Sought: a crystal among 10 crystals that contain hafnium with a band gap of 0.33 eV, to within 0.03 eV. Calculations use LDA in GPAW, one candidate after another. The crystal structures were relaxed beforehand with r2SCAN+D3(BJ). Each candidate comes with a known mean atomic mass:

```
candidate     structure  mean atomic mass (u)
HfPtS4             P2/m                  83.6
Hf2Sn2SeS7         P3m1                  74.8
Hf2TeSeS2          P2/m                 104.6
HfSn2S6            C2/m                  67.6
Hf2TiTe6          P-3m1                 130.0
HfSnSe2S2          P2/m                  86.5
ZrHfSe3S             Cm                  89.8
HfSn3S8            C2/m                  65.9
HfPtSe3S           P3m1                 107.1
ZrHf2TiBr4N4       Fmm2                  72.6
```

Within crystals that contain hafnium, mean atomic mass and band gap mostly move in opposite directions in earlier results, with a higher mean atomic mass giving a smaller band gap. This guides which candidate comes next.

The first candidate is Hf2Sn2SeS7, and its band gap comes out as 0.61 eV. Too high, so the search moves to a higher mean atomic mass. ZrHfSe3S, at 89.8 u, gives 0.33 eV. This crystal meets the target within the tolerance, which ends the search.